**CrOsO6 (P4/mbm): finding the biaxial strain in the (001) plane that gives the wanted density**

To find the biaxial strain in the (001) plane at which the density of CrOsO6 (P4/mbm) comes to 5.93 g/cm³, give or take 0.01 g/cm³, I did a series of r2SCAN runs in VASP. I have -1, -0.5, 0, +0.5 and +1 % to choose from when setting up runs, and nothing in between.

At 0 % the result is 5.91 g/cm³. The result so far is too low. Since stretching a crystal usually lowers its density, I moved to −0.5 %, which gives 5.96 g/cm³. I stopped here without a setting that works. The neighbours −0.5 % and 0 % give results on either side of 5.93 g/cm³, and neither falls within the tolerance. 0 % comes closest with 5.91 g/cm³. Interpolating linearly between them gives about −0.20 %.